Screening of crystals that contain tungsten for a set longitudinal speed of sound

The aim is to find, among 11 crystals that contain tungsten, one with a longitudinal speed of sound of 4.80 km/s, within 0.06 km/s. Candidates are calculated one at a time with SevenNet-l3i5 in SevenNet.

From earlier calculations, the volume per atom is known for every candidate:

| candidate | volume per atom (Å³) |
|---|---|
| Hf2TaWO8 (Cmm2) | 12.65 |
| Ta2W3C2N3 (Pm) | 10.67 |
| ZrW3C4 (R-3m) | 11.07 |
| VW2N3 (R32) | 9.90 |
| HfWMo2N4 (C2/m) | 10.69 |
| NbVW2 (C2/m) | 15.92 |
| Nb2WCN2 (P-6m2) | 11.14 |
| Ti2NbCo8W (Pmm2) | 12.30 |
| Rb2WCl6 (Fm-3m) | 30.18 |
| ZrAlWC (P-3m1) | 15.45 |
| WMoN2 (Pmma) | 10.23 |

Earlier results for crystals that contain tungsten show that those with a larger volume per atom mostly have a lower longitudinal speed of sound, and this guides the choice.

VW2N3 is the first candidate. Its longitudinal speed of sound is 6.19 km/s.

Too high. Next comes NbVW2, whose volume per atom is larger at 15.92 Å³, and it gives 4.94 km/s.

Since the result is too high, Rb2WCl6 is chosen for its larger volume per atom (30.18 Å³). It gives 2.13 km/s.

The search ends without a match. Based on the results so far and the rule guiding the search, the wanted crystal should have a volume per atom between 15.92 Å³ and 30.18 Å³, but none of the untried candidates falls in that range. The closest result was that of NbVW2, at 4.94 km/s.